We search for the biaxial strain in the (0001) plane that brings the volume per atom of Al2SbP (R3m) to 25.8 Å³, within 0.1 Å³, using PET-OMat-S calculations in UPET 0.3.1. The available settings are limited to -1.2, 0, +1.2 and +2.4 %.

Starting at 0 %, the result is 25.3 Å³. The current value is too low, and stretching a crystal usually gives it more volume. The search therefore moves to +2.4 %, which yields 26.2 Å³. A straight line through the last two runs reaches the target at about +1.3 %. The nearest available setting, +1.2 %, gives 25.7 Å³. With 25.7 Å³ at +1.2 %, the search ends after three runs.

All runs so far, in chronological order:

| strain (%) | volume per atom (Å³) |
|---|---|
| 0 | 25.3 |
| 2.4 | 26.2 |
| 1.2 | 25.7 |